The aim is a crystal with a formation energy of -0.4654 eV/atom, within 0.1000 eV/atom, chosen from 13 crystals that contain sodium. Candidates are calculated one by one with PBEsol in VASP.

Here is the mean nearest-neighbour distance of each candidate, as found in earlier calculations.

| candidate | structure | mean nearest-neighbour distance (Å) |
|---|---|---|
| BaNa4SrCd2Sb4 | Pm | 3.0953 |
| Na3AsS3 | R3c | 2.5060 |
| NaScI2N2 | P4/mbm | 2.2724 |
| Na6ZnCd2 | C2/m | 2.9838 |
| NaAg4Sn2 | R-3m | 2.8520 |
| Na2Ag4S3 | C2/m | 2.5619 |
| NaScTi2O6 | P4/mmm | 2.0455 |
| NaZr2BiO6 | P4/mmm | 2.2079 |
| Na2CdSnSe3S | Cm | 2.5557 |
| Na4MgZn3As4 | I-42m | 2.7281 |
| NaIn2 | I4/mmm | 3.2389 |
| Na2PtF6 | P-3m1 | 2.0874 |
| NaTaO3 | Fd-3m | 2.1086 |

Earlier results tell me that, for crystals that contain sodium, the formation energy mostly follows the mean nearest-neighbour distance. This guides which candidate I try next.

For Na3AsS3, the first candidate, I find -0.8478 eV/atom. The result is too low. The next candidate should have a larger mean nearest-neighbour distance, so I take Na4MgZn3As4, with 2.7281 Å, and obtain -0.4558 eV/atom. The result lies within the tolerance of the target, which makes this the crystal I wanted.